Which share of Cl replaced by Br gives TiCl2F2 (Cmmm) a band gap of 0.65 eV within 0.03 eV? Runs with PBE+D3(BJ) in the unnamed plane-wave code answer this. The available settings are limited to 0, 33.3, 66.7, 83.3 and 100 %.

At 100 %: 0.56 eV. The first run used the extreme setting, and its value was too low, so only settings on one side remain. Next is 83.3 %, giving 0.64 eV. That matches 0.65 eV within tolerance, and the search stops here, after two runs.